Finding the biaxial strain in the (001) plane that gives KLaTiO4 (P4/nmm) a chosen volume per atom

The aim is to find the biaxial strain in the (001) plane that brings the volume per atom of KLaTiO4 (P4/nmm) to 14.574 Å³, to within 0.020 Å³. Calculations use SevenNet-0 in SevenNet. Only the settings -1.6, -0.8, 0, +0.8 and +1.6 % are available for runs.

At −0.8 %, the first result is 14.484 Å³. It is known that stretching a crystal usually gives it more volume. As the current value is too low, the search moves to +0.8 % and obtains 14.674 Å³. The linear estimate from the last two runs is about −0.04 %. At 0 %, the nearest setting available, the result is 14.576 Å³. The target of 14.574 Å³ is thus met within the tolerance after three runs.